To find the biaxial strain in its plane at which CdI2 (single layer) has a band gap of 3.37 eV (within 0.01 eV), I ran a series of HSE06@PBE calculations with GPAW 26.7.0. Before these calculations, all structures had been relaxed with PBEsol. The calculations can only be done at 0, +1, +2 and +3 %, not at values in between.

A first calculation at +1 % comes out at 3.42 eV.
That is too high, and since a single run does not show which way to go, a second run was made at 0 %, giving 3.37 eV.
This is close enough to the target of 3.37 eV, and the search ends after two runs.